The task is to find, among 13 films that contain tungsten, one whose density of states near the Fermi level equals 0.423 states/eV per atom within 0.030 states/eV per atom. Calculations with PBEsol in VASP are done one candidate at a time. The table below gives the mean nearest-neighbour distance of each candidate, taken from earlier calculations.

| candidate | crystal structure | film | mean nearest-neighbour distance (Å) |
|---|---|---|---|
| Ni4W(110) | I4/m | 12.0 Å | 2.47 |
| VWN2(100) | Imm2 | 8.4 Å | 2.04 |
| Ti2WMoC4(010) | C2/m | 7.6 Å | 2.08 |
| WO2(001) | rutile | 4.0 Å | 1.95 |
| TaW2Mo(001) | C2/c | 4.5 Å | 2.60 |
| NbWSi2Ge2(100) | – | 8 Å, Ge at the surface | 2.61 |
| TaW2Mo3(010) | Cmm2 | 6.7 Å | 2.68 |
| ZrVWC2(11-20) | R3m | 9.3 Å | 2.06 |
| NbW4(110) | I4/mmm | 4.5 Å | 2.58 |
| TiWO4(100) | I-4m2 | 5.9 Å | 1.87 |
| RuWMo(010) | – | 9 Å, Ru at the surface | 2.59 |
| W2Si3Ge(010) | Amm2 | 9.1 Å | 2.53 |
| ZrWSi2(010) | Pmc2_1 | 5.0 Å | 2.51 |

Earlier results suggest a rule that holds for films that contain tungsten. Where the mean nearest-neighbour distance is larger, the density of states near the Fermi level is mostly higher as well. We follow this rule in choosing candidates.

1. The first candidate is Ni4W(110). Its density of states near the Fermi level comes out as 0.987 states/eV per atom.
2. The result lies above the target. We therefore turn to a crystal with a smaller mean nearest-neighbour distance: WO2(001), at 1.95 Å. Its value is 0.283 states/eV per atom.
3. A straight line through the two latest results suggests a mean nearest-neighbour distance of about 2.05 Å. Since VWN2(100) lies nearest, at 2.04 Å, it is calculated next. The value is 0.422 states/eV per atom.

With this result the target is met. The search ends here.